Among 15 crystals that contain nitrogen, is there one whose mean nearest-neighbour distance comes to 2.18 Å, within 0.01 Å? The mean nearest-neighbour distance of each candidate is worked out in turn, using PET-OMat-S in UPET.

The mean atomic mass of each candidate is already known, and is listed below.

| candidate | structure | mean atomic mass (u) |
|---|---|---|
| Ti4SiN3 | P6_3/mmc | 32.7 |
| Li4PC2N3 | Amm2 | 12.5 |
| Hf5SnN6 | C2/m | 91.3 |
| ScTiN2 | Pmmn | 30.2 |
| Ca2InN | Cmcm | 52.2 |
| ZnSnN2 | Pna2_1 | 53.0 |
| Sc2Ga3InN6 | P31m | 41.5 |
| Co2BrN | P3m1 | 52.9 |
| Hf3C2N | I4/mmm | 95.6 |
| GaFeNi2N | P4/mmm | 51.4 |
| Zr3CN2 | P2_1/m | 52.3 |
| TaNbAsN | Pc | 90.7 |
| Zr5SiN8 | I-4 | 42.6 |
| Mn3Co3Ni2N2 | P-4m2 | 48.7 |
| TaNb2V3N6 | P-6 | 50.3 |

The choice is guided by what earlier results show for crystals that contain nitrogen: those with a higher mean atomic mass mostly also have a larger mean nearest-neighbour distance.

The search opens with Li4PC2N3, and the result is 1.61 Å.

To bring the value up, the next choice has a higher mean atomic mass: TaNbAsN, at 90.7 u, giving 2.18 Å.

This is the crystal being sought, so the search ends here.